## Search among crystals that contain tellurium for a given density

Using rev-vdW-DF2 in VASP, the density is calculated for candidates from 9 crystals that contain tellurium in turn until one lies within 0.100 g/cm³ of 9.400 g/cm³. The mean atomic mass is already known for every candidate and is listed below.

| candidate | structure | mean atomic mass (u) |
|---|---|---|
| WMo3Te5S3 | Pm | 100 |
| PtWTe4 | P2/m | 148 |
| ReMo3Te3S5 | Pm | 85 |
| ZrTaTe4 | P-3m1 | 130 |
| ReSnTe4 | P2/m | 136 |
| WMoTe4 | P-3m1 | 132 |
| AlIn7Te8 | Cm | 116 |
| GeSnSb4Te4S4 | Cm | 94 |
| TaMoTe2S2 | P3m1 | 99 |

For crystals that contain tellurium, earlier results link a higher mean atomic mass with a higher density in most cases. Candidates are picked on that basis.

ReSnTe4 is calculated first and gives 8.022 g/cm³.

The value falls short of the target, so the search moves to a higher mean atomic mass. PtWTe4, at 148 u, gives 9.406 g/cm³.

This crystal is the one that was looked for, and the search ends here.